# Finding a target formation energy among crystals that contain tin

Using SevenNet 0.13.0 with SevenNet-0, we calculate the formation energy of 11 crystals that contain tin one at a time, until one reaches -2.54 eV/atom within 0.09 eV/atom.

We already know the mean atomic mass of each crystal, and the table gives these values.

```
candidate      structure  mean atomic mass (u)
SnSiO4             I-4m2                 35.13
Zr2Sn2Te3SeS4         Cm                 84.16
BaCaSnO4          Cmc2_1                 51.44
Sn2Pb2TeSe3       P4/mmm                127.04
TiSi2SnO8          P-4m2                 29.23
CaCu2Sn2            Cmcm                 80.92
GeSnO4           P-42_1m                 42.56
Co3NiSiSn           P3m1                 63.71
Nb8Ni2SiSn          P422                 83.95
GaFe6Sn           P4/mmm                 65.44
Tl2CdSnTe4         I-42m                143.78
```

Earlier results for crystals that contain tin show that those with a higher mean atomic mass mostly have a higher formation energy. We use this to guide the choice of candidates.

We start the search with Co3NiSiSn and obtain -0.20 eV/atom.

This is too high, so we turn to a crystal with a lower mean atomic mass: TiSi2SnO8, whose mean atomic mass is 29.23 u. It gives -2.50 eV/atom.

Since this falls within the tolerance, this crystal is the answer, found after two runs.